## Screening of gallium-doped crystals for a specified substitution energy

Using PET-OMAD-S+D3(BJ) in UPET 0.3.1, we calculated the substitution energy for one candidate at a time in order to find which of 13 gallium-doped crystals reaches -0.8 eV within 0.1 eV.

Prior calculations have established the distance to the site's neighbours of all the candidates, and we summarise them as follows.

```
candidate	crystal structure	defect	mean distance to neighbours (Å)
GeSn3O8	Cmmm	Ga-doped, cell of 24 atoms	1.9971
Hg2TeSe	R3m	Ga-doped, cell of 28 atoms	2.4985
SiGeO4	P-42_1m	Ga-doped, cell of 24 atoms	1.9268
ZnCd3Se4	P-43m	Ga-doped, cell of 32 atoms	2.4231
Zn3Cd2Se4S	R3m	Ga-doped, cell of 40 atoms	2.3359
Al5In2Sb6As	Cm	Ga-doped, cell of 28 atoms	2.6191
AlInAsP	P3m1	Ga-doped, cell of 36 atoms	2.4310
TiO2	P4_2/mnm	Ga-doped, +1.2% biaxial strain in the (001) plane, cell of 24 atoms	1.9854
ZnCu2GeS4	I-42m	Ga-doped, cell of 40 atoms	2.2620
SiGe3O8	Pmmm	Ga-doped, cell of 48 atoms	1.9149
AlP	zinc blende	Ga-doped, cell of 32 atoms	2.3412
In5As4P	R3m	Ga-doped, cell of 30 atoms	2.4522
Ru4Si3Ge	R3	Ga-doped, cell of 32 atoms	2.6910
```

For gallium-doped crystals, previous calculations indicate that those with a larger distance to the site's neighbours mostly have a lower substitution energy, and the next candidate was chosen on this basis.

1. For the first candidate, Ga-doped SiGe3O8, the calculation gave 0.7 eV.
2. To lower the value, a candidate with a larger distance to the site's neighbours was selected. Ga-doped ZnCu2GeS4, with 2.2620 Å, gave -0.8 eV.

This crystal thus satisfies the target of -0.8 eV and concludes the search.